# Minimum optical phonon frequency of LiZnN (half-Heusler) as a function of pressure

Target: a minimum optical phonon frequency of 406 cm⁻¹ (within 3 cm⁻¹) for LiZnN (half-Heusler). The pressure is varied and each setting is calculated with PBEsol in Quantum ESPRESSO 7.5. Calculations are available only at 0, 5, 10 and 15 GPa.

At 0 GPa, the starting point, the result is 344 cm⁻¹. A value below the target at the end of the range leaves only one direction open. The run with 10 GPa comes next and gives 388 cm⁻¹. A linear estimate through the last two points gives about 14.1 GPa, so the next run is at 15 GPa. It yields 407 cm⁻¹. The result meets the target of 406 cm⁻¹ within the tolerance. The search is complete.

The table that follows lists each run described above, in order.

| pressure (GPa) | min. optical phonon at Γ (cm⁻¹) |
|---|---|
| 0 | 344 |
| 10 | 388 |
| 15 | 407 |